Screening crystals that contain germanium for a target formation energy

The question here is which of 15 crystals that contain germanium has a formation energy of −1.697 eV/atom, within 0.100 eV/atom. The formation energy is calculated one candidate at a time with PBE in GPAW 26.7.0.

Previous calculations have established the mean nearest-neighbour distance of each candidate. These values are collected here.

```
candidate,structure,mean nearest-neighbour distance (Å)
Mg4SiGeO8,P3m1,1.830
Ge3Sn3N8,R-3m,2.058
ZrGeO4,P-4m2,1.957
CoNiGe4,P4/mmm,2.462
CoPd3Si2Ge2,Pm,2.405
TaSiGe4Pb2,P-42m,2.545
Mg2ZnGeO4,P2/m,2.159
Zr3GeO8,I-42m,1.962
SiGe3,Cm,2.443
Ni3Pt5Si6Ge2,Pm,2.390
CdGeAs2,I-42d,2.532
Si5Ge6Pb,P3m1,2.453
MoGe2,I4/mmm,2.693
Ge3Sn2Pb4C3,P3m1,2.528
Pd5PtSi2Ge,Amm2,2.483
```

Among crystals that contain germanium, a larger mean nearest-neighbour distance has mostly gone together with a higher formation energy in earlier results. The search uses this as a guide.

We start with Zr3GeO8, which gives −2.989 eV/atom. This is too low, so a crystal with a larger mean nearest-neighbour distance is next: Mg2ZnGeO4, whose mean nearest-neighbour distance is 2.159 Å. It gives −1.750 eV/atom. This crystal therefore meets the requirement, which completes the search.